Goal: find the biaxial strain in the (0001) plane at which NiO (R-3m) has a volume per atom of 9.29 Å³, give or take 0.02 Å³. Method: PBE in Quantum ESPRESSO 7.5. Calculations were possible at -1.5, 0, +1.5 and +3 %, and at no other settings.

Starting point +3 %, result 9.41 Å³. The value so far is too high. Since stretching a crystal usually gives it more volume, the next run goes to 0 %, which gives 9.20 Å³. A linear estimate gives about +1.3 %. The closest available setting is +1.5 %, with 9.30 Å³. That is within the tolerance, so the search stops here.